A crystal with a volume per atom of 23.8 Å³, within 0.5 Å³, was searched for among 12 crystals of two elements. To this end, the volume per atom was computed with VASP, using PBEsol+D3(BJ), for one candidate at a time. The mean atomic mass of each candidate, which is already known, is listed in the following table.

| candidate | mean atomic mass (u) |
|---|---|
| CuI (Cmcm) | 95.2 |
| Si3N4 (P-43m) | 20.0 |
| ScGa3 (Cu3Au type) | 63.5 |
| AlNi3 (Cu3Au type) | 50.8 |
| LaRu2 (cubic Laves) | 113.7 |
| YTl (CsCl type) | 146.6 |
| PbS (Cmcm) | 119.6 |
| MoS2 (R-3m) | 53.4 |
| MgB (CsCl type) | 17.6 |
| InAs (rock salt) | 94.9 |
| YSe (rock salt) | 83.9 |
| GaGe (zinc blende) | 71.2 |

For crystals of two elements, earlier results indicate that the volume per atom is mostly larger when the mean atomic mass is higher. This relation was applied in selecting the candidates.

For ScGa3, the first candidate, the volume per atom was calculated as 15.8 Å³. Since the value fell short of the target, PbS, with a higher mean atomic mass of 119.6 u, was calculated next, yielding 23.9 Å³. With this value, the crystal sought was found, and no further candidates were examined.